To determine the strain along a shortest lattice vector under uniaxial stress at which SnPbCl4 (single layer) attains a band gap of 2.383 eV, within 0.006 eV, a series of PBE calculations was carried out in Quantum ESPRESSO. Only the settings 0, +1, +2 and +4 % can be examined, as the runs are restricted to these values.

At 0 %, the initial run yields 2.495 eV. With the first run placed at one end of the range of settings and its result too high, the remaining candidates all lay on one side, and the following run, at +2 %, gave 2.439 eV. A straight line through the last two results reaches the target at about +4.0 %. The nearest available setting is +4 %, which gives 2.384 eV. That result falls within the tolerance, which brought the search to an end.